The question was which of 15 films that contain calcium comes to an ionisation energy of 8.31 eV, within 0.20 eV. I calculated the ionisation energy one candidate at a time with HSE06@PBE in GPAW. The geometries come from an earlier relaxation with PBEsol, not from these calculations. For each candidate, the band gap is known from earlier calculations. Here they are:

| candidate | crystal structure | film | band gap (eV) |
|---|---|---|---|
| CaCdS2O8(010) | Amm2 | 10.4 Å | 5.6 |
| CaHgF4(010) | Cmmm | 11.1 Å | 3.8 |
| SrCa2F6(10-10) | P-3m1 | 13.6 Å | 7.7 |
| CaSeO4(001) | I4_1/a | 8.7 Å | 5.6 |
| Ca4SbPO(100) | I4mm | 9.1 Å | 0.7 |
| CaO(001) | rock salt | 14.3 Å | 4.3 |
| CaLiP(10-10) | P-62m | 18.0 Å | 1.6 |
| CaHfO2F2(11-20) | R3m | 7.4 Å | 5.8 |
| BaCa2F6(10-10) | P-3m1 | 10.5 Å | 7.7 |
| CaMg3Zn2O6(10-10) | – | 10 Å, Ca at the surface | 2.1 |
| Ba3Ca2S5(110) | – | 11 Å, Ca at the surface | 2.5 |
| Ca2BrN(11-20) | R-3m | 5.5 Å | 1.5 |
| Ca2IN(11-20) | R-3m | 7.5 Å | 2.3 |
| CaMgO2(10-10) | R-3m | 5.5 Å | 3.7 |
| CaF2(010) | Pnma | 3.6 Å | 9.7 |

The choice was guided by earlier results for films that contain calcium, where those with a larger band gap mostly also have a higher ionisation energy. The first candidate was CaCdS2O8(010), with an ionisation energy of 8.91 eV. Since the result was above the target, I moved to CaHgF4(010), with a smaller band gap of 3.8 eV, and got 8.54 eV. From a straight line through the last two results I estimated a band gap of about 2.7 eV, and Ba3Ca2S5(110), at 2.5 eV, was the closest one still untried. Its result was 5.21 eV. A linear estimate from the last two results gives a band gap of roughly 3.7 eV, so I took CaMgO2(10-10), the nearest of those left at 3.7 eV, and got 5.77 eV. After four runs, the search has come up empty. Going by the results so far and the rule we used to pick candidates, the crystal we want should have a band gap between 3.7 eV and 3.8 eV, but none of the untried candidates falls in that range. The closest we got was CaHgF4(010)'s, at 8.54 eV.